Which of the crystals of space group C222_1 has the required mean nearest-neighbour distance

Using PBE in the unnamed code, we calculate the mean nearest-neighbour distance of 12 crystals of space group C222_1 one by one until we find a value within 0.0500 Å of 2.7495 Å.

The table below gives the known mean atomic mass of each candidate.

```
candidate	mean atomic mass (u)
SiO2	20.03
GeO2	34.88
CO2	14.67
BaSrSi4	56.22
GeSnF4	44.56
In3Sb2As	110.48
SiGeO4	27.45
SiCO4	17.35
SnSiO4	35.13
TiO2	26.62
SnO2	50.24
NaLiAl2O4	18.49
```

Among crystals of space group C222_1, a higher mean atomic mass has mostly gone with a larger mean nearest-neighbour distance in earlier results, and this guides which candidate to try next.

The first candidate is SnO2, and its mean nearest-neighbour distance comes out at 1.9514 Å.

Too low. We move to a crystal with a higher mean atomic mass, namely In3Sb2As (110.48 u), which gives 2.7549 Å.

This crystal falls within the tolerance of the target, so the search ends with it.